Runs with PET-OMAD-S in UPET were used to locate the biaxial strain in the (100) plane at which the density of In4Au (C2/m) equals 9.097 g/cm³ to within 0.005 g/cm³. Calculations can only be done at -1, 0, +1 and +2 %.

The first run is at -1 % and gives 9.117 g/cm³. So far the value is too high. The next setting follows from the fact that stretching a crystal usually lowers its density, which points to +1 %. Its result is 9.056 g/cm³. From the last two runs, a linear estimate lands at about -0.3 %. At 0 %, the closest setting available, the result is 9.095 g/cm³. This is close enough to 9.097 g/cm³, and the search ends after three runs.